Finding a crystal with a chosen mean nearest-neighbour distance among crystals of space group I4mm that contain oxygen

Task: among 9 crystals of space group I4mm that contain oxygen, find one with a mean nearest-neighbour distance of 2.153 Å, within 0.007 Å. I compute one candidate at a time, using MACE-MPA-0 in MACE.

Known mean atomic mass for all candidates:

```json
[
  {"candidate": "BaTi2PbO6", "mean atomic mass (u)": 53.63},
  {"candidate": "Ca3HfCrO7", "mean atomic mass (u)": 38.56},
  {"candidate": "BaHf2PbO6", "mean atomic mass (u)": 79.75},
  {"candidate": "CaLaAlO4", "mean atomic mass (u)": 38.57},
  {"candidate": "KLaMoO4", "mean atomic mass (u)": 48.28},
  {"candidate": "BaSn2PbO6", "mean atomic mass (u)": 67.79},
  {"candidate": "MgTi2PbO6", "mean atomic mass (u)": 42.32},
  {"candidate": "BaZr2PbO6", "mean atomic mass (u)": 62.30},
  {"candidate": "Ca3VBiO7", "mean atomic mass (u)": 41.01}
]
```

Earlier results for crystals of space group I4mm that contain oxygen show that those with a higher mean atomic mass mostly have a larger mean nearest-neighbour distance. I use this to choose candidates. I begin with CaLaAlO4 and get a mean nearest-neighbour distance of 2.061 Å. Below target. The next choice is KLaMoO4, with a higher mean atomic mass of 48.28 u, giving 2.150 Å. That matches 2.153 Å, so the search ends here.